In this part I wanted to find out at which pressure the minimum direct gap of SiGe (Pmma) reaches 0.956 eV, within 0.004 eV. To answer this I ran calculations with G0W0@PBEsol in VASP 6.6.1. The atomic positions and cell shapes come from a relaxation that I had done before with PBEsol. The settings available to me were 0, 1.5, 3 and 6 GPa, and no others.

The first calculation was at 0 GPa, and the result was 1.044 eV. Since I had started at one end of the range and the result was too high, I could only move in one direction. I chose 3 GPa next, and it gave 1.000 eV. A straight line through the last two runs reaches the target at about 6.0 GPa. The nearest setting I could use was 6 GPa, and it gave 0.955 eV. Because this result is within the tolerance of the target, I did not need any further runs.